Which of 12 crystals of three elements has an effective electron mass of 0.65 mₑ, within a tolerance of 0.02 mₑ? To answer this, the effective electron mass of individual candidates is calculated in turn with TPSS in VASP. The following table lists the minimum direct gap of the candidates, taken from earlier calculations.

```
candidate         structure  minimum direct gap (eV)
IrHS2                   R3m                      1.7
Ga5InN6                P3m1                      0.6
GaInN2                 R-3m                      0.7
HfSiO4                 Imm2                      5.1
InAlN2               Pmc2_1                      1.2
LiYO2              I4_1/amd                      4.5
YGaN2                 P-4m2                      1.6
YGaN2                  R-3m                      1.8
AlInP2                  R3m                      1.6
CuBiF4                 R-3m                      0.8
YAlO3      cubic perovskite                      3.5
YBO3       cubic perovskite                      3.7
```

The choice of candidates draws on earlier results for crystals of three elements, which indicate that a larger minimum direct gap mostly goes together with a larger effective electron mass.

The search begins with YGaN2 (P-4m2), for which the calculation gives 0.20 mₑ. This value is too low, so a crystal with a larger minimum direct gap is considered next: LiYO2, whose minimum direct gap is 4.5 eV. It gives 0.47 mₑ. Since the result falls short of the target, the next candidate is chosen with a larger minimum direct gap. This is HfSiO4, with a minimum direct gap of 5.1 eV, and its calculation yields 0.66 mₑ. The result matches the target of 0.65 mₑ within the tolerance, so this crystal is identified as the one sought.